NiPdGe (Amm2): finding the thickness of a film with (010) faces that gives a chosen density of states near the Fermi level

Using r2SCAN in VASP 6.6.1, I searched for the thickness of a film with (010) faces that brings the density of states near the Fermi level of NiPdGe (Amm2) to 0.32 states/eV per atom, within 0.01 states/eV per atom. The structures used here had already been relaxed with PBE. The available settings are 5.5, 11.1, 16.6 and 22.2 Å. No runs are possible between or beyond these values.

The search began at 5.5 Å, with a result of 0.42 states/eV per atom. The first run, made at the limit of the available settings, produced a value that was too high. All remaining candidates therefore lay on one side of it, and of these I took 16.6 Å, which gave 0.34 states/eV per atom. Since the last step helped but fell short, I moved on to 22.2 Å, which gave 0.32 states/eV per atom. Since this lies within the tolerance, no further runs were needed. The search took three runs in total.